**Which value of the biaxial strain in the (11-20) plane brings SiO2 (P3_221) to the wanted in-plane stress**

The question was what biaxial strain in the (11-20) plane brings the in-plane stress of SiO2 (P3_221) to 0.68 GPa, give or take 0.20 GPa. I searched for the answer with PET-MAD-S 1.6 in UPET. I can't choose the setting freely. The runs can be done at -1.5, -0.75, +0.75 and +1.5 % and at no other values.

The first calculation was at -0.75 %. It came out at -0.77 GPa. The last result was too low, and since more stretching needs more tensile stress, +0.75 % was the sensible next setting. That run gave 0.80 GPa. Close enough to the target, so I stopped here. From an interpolation between the runs, I'd put the point of exactly 0.68 GPa at roughly +0.635 %.